This section concerns the biaxial strain in the (0001) plane needed for the basal-plane product of resistivity and mean free path of Ti2Ga (P6_3/mmc) to reach 13.706 ×10⁻¹⁶ Ω m², within a tolerance of 0.040 ×10⁻¹⁶ Ω m². I ran PBEsol calculations in VASP 6.6.1 at successive settings. Calculations can be carried out only at the following settings: -4.5, -3, -1.5 and 0 %.

My first run used -1.5 % and gave a value of 13.952 ×10⁻¹⁶ Ω m².

The result is too high, but one point cannot show the direction of change, so I added a run at 0 %. This gave 15.241 ×10⁻¹⁶ Ω m².

This step went the wrong way, so the next run used -3 %, on the opposite side. It gave 13.795 ×10⁻¹⁶ Ω m².

The result approached the target but did not reach it. Going on to -4.5 % gave 13.703 ×10⁻¹⁶ Ω m².

This lies within the tolerance around the target of 13.706 ×10⁻¹⁶ Ω m², so I ended the search after four runs.